We seek the share of C replaced by Ge at which the lattice parameter a of SiC (wurtzite) reaches 3.605 Å within 0.060 Å, using calculations with PET-MAD-S 1.6 in UPET. The accessible settings are limited to 0, 50, 75 and 100 %.

We start at 100 %, which gives 3.907 Å. The first run, at the limit of the available settings, gave too high a value. Only the settings on one side are left, and 50 % is tried next: 3.426 Å. A straight line through the last two runs reaches the target at about 69 %. The nearest available setting, 75 %, gives 3.702 Å. The search ends without a match: 50 % and 75 % are adjacent settings whose results bracket 3.605 Å, but both lie outside the tolerance. 75 % comes closest, at 3.702 Å, and a straight line between the two results meets the target near 66 %.